The volume per atom of AlP (zinc blende) should come to 21.17 Å³ (tolerance 0.20 Å³). The share of Al replaced by In is varied, and each setting is calculated with PBEsol in GPAW. Calculations are limited to 0, 25, 50, 75 and 100 %.

The first setting tried is 100 %, which gives 25.28 Å³. With the first run at the end of the range and the result too high, the search can only go one way. 75 % comes next and gives 23.96 Å³. Straight-line estimate: 22 %. The run at 25 %, nearest to it, yields 21.59 Å³. The last step went the right way but not far enough. Further on, at 0 %, the value is 20.53 Å³. Neighbouring settings 0 % and 25 % bracket 21.17 Å³, and neither result is within the tolerance. So no setting is found. 25 % comes closest with 21.59 Å³. Interpolating linearly gives about 15 % for the target.

In the order they were carried out, the runs were as follows.

\begin{tabular}{lr}
\hline
share replaced (\%) & volume per atom (Å³) \\
\hline
100 & 25.28 \\
75 & 23.96 \\
25 & 21.59 \\
0 & 20.53 \\
\hline
\end{tabular}